Using the unnamed code with HSE06, we searched for the biaxial strain in the (10-10) plane that brought the volume per atom of BiFeO3 (R3c) to 12.9 Å³, within a tolerance of 0.1 Å³. Only the settings -2, -1, 0, +1 and +2 % were available for the calculations.

We started at 0 % and obtained 12.6 Å³. It is known that stretching a crystal usually gives it more volume. As the current value was too low, +1 % was tried next and yielded 12.7 Å³. A linear estimate based on the last two runs gave about +3.0 %, and the next calculation was made at the nearest setting, +2 %. It gave 12.9 Å³. This value fell within the tolerance, so the search was concluded after three runs.